Among 8 crystals that contain zinc, which one reaches a minimum direct gap of 2.17 eV within 0.06 eV? The minimum direct gap is calculated for a single candidate at a time, using LDA in VASP. Each candidate comes with a known mean atomic mass, as listed below.

| candidate | structure | mean atomic mass (u) |
|---|---|---|
| MgZn2CdO4 | P3m1 | 41.43 |
| Sc2ZnSiO6 | I4/m | 27.94 |
| Zn2CdTe3 | P3m1 | 104.33 |
| Mg5ZnO6 | P-3m1 | 23.57 |
| CdZnS2 | R3m | 60.48 |
| ZnIn2O4 | spinel | 51.29 |
| Zn3Cd2Te4Se | Imm2 | 101.03 |
| Mg3ZnTe4 | P-43m | 81.09 |

Within crystals that contain zinc, earlier results show the mean atomic masses and minimum direct gaps mostly moving in opposite directions, with a higher mean atomic mass usually meaning a smaller minimum direct gap. This is what guides our choice.

Starting with Zn2CdTe3, we get 0.84 eV. To bring the result up, we choose CdZnS2, whose mean atomic mass is lower at 60.48 u. The calculation gives 1.25 eV. That is too low, so next comes a crystal with a lower mean atomic mass: Sc2ZnSiO6, whose mean atomic mass is 27.94 u. It gives 2.15 eV. So this is the crystal in question, and no further candidates need to be checked.